A worked search: matching a target band gap on the k-point mesh among crystals of four elements

Our question: among 11 crystals of four elements, which one has a band gap on the k-point mesh of 2.0 eV, to within 0.1 eV? Each candidate is calculated separately with PBE+U in VASP. Zero stands for any gap under 0.1 eV.

The table below lists the formation energy of each candidate, taken from earlier calculations.

| candidate | formation energy (eV/atom) |
|---|---|
| LiFeCuO2 (Pnma) | −1.43 |
| RbTiCoF7 (Cmcm) | −3.19 |
| Sr3NiRhO6 (R-3c) | −2.32 |
| Na4CoSbO5 (Cmcm) | −1.54 |
| Ba4Ni6MoO16 (Fmm2) | −1.78 |
| Na2MnP2O7 (Imma) | −2.56 |
| AlFeNiO4 (Imma) | −2.16 |
| NaVPdF6 (P31c) | −2.57 |
| Na3Mn2SbO6 (C2/m) | −2.04 |
| Ti2VTl6F18 (P-3m1) | −2.91 |
| CaZrV2O8 (I-4m2) | −3.00 |

When we look at earlier results for crystals of four elements, a higher formation energy tends to go with a smaller band gap on the k-point mesh. That gives us a sensible way to choose. The first candidate is RbTiCoF7, and its band gap on the k-point mesh comes out as 2.6 eV. We are above the target, so we go to Ti2VTl6F18, whose formation energy of −2.91 eV/atom is higher. This gives 2.0 eV. This crystal matches the target closely enough, and the search is complete.